Calculations with LDA in SIESTA 5.4.2, made for one candidate at a time, are to find which of 10 crystals of space group P2/m has a density of states near the Fermi level of 0.981 states/eV per atom, within 0.010 states/eV per atom.

The volume per atom of every candidate is known from previous calculations and is collected in the following table.

```
candidate   volume per atom (Å³)
NbMoS4                     17.59
Al2CuPt                    13.61
PdPtTe2Se2                 21.99
WMo3                       15.24
TaBiTe4                    29.54
Cu3PtSn4                   18.47
FeNiPd2                    12.59
AgAu3Sb                    19.90
TaBiSe4                    24.29
MnGaSe2Br                  22.53
```

Previous results for crystals of space group P2/m show volume per atom and density of states near the Fermi level mostly moving in opposite directions, those with a larger volume per atom having a lower density of states near the Fermi level. This guides the selection.

The search starts with TaBiSe4, which gives 0.168 states/eV per atom.

To raise the value, a crystal with a smaller volume per atom is needed. Al2CuPt, with 13.61 Å³, gives 0.312 states/eV per atom.

This is too low, so a crystal with a smaller volume per atom comes next: FeNiPd2, with a volume per atom of 12.59 Å³. It gives 0.983 states/eV per atom.

It is thus the crystal that was looked for.